The question is this. At which pressure does the density of SrTiO3 (cubic perovskite) reach 5.235 g/cm³, within 0.006 g/cm³? We answer it with calculations using PBEsol in VASP 6.6.1. Runs can only be made at 0, 1.5, 3 and 4.5 GPa.

Our first run is at 0 GPa. It yields 5.153 g/cm³.

Here the result is too low. Since pressure raises the density, we can tell where to look rather than guess. The next run uses 3 GPa, and it yields 5.234 g/cm³. We are now within the tolerance, and the search is complete.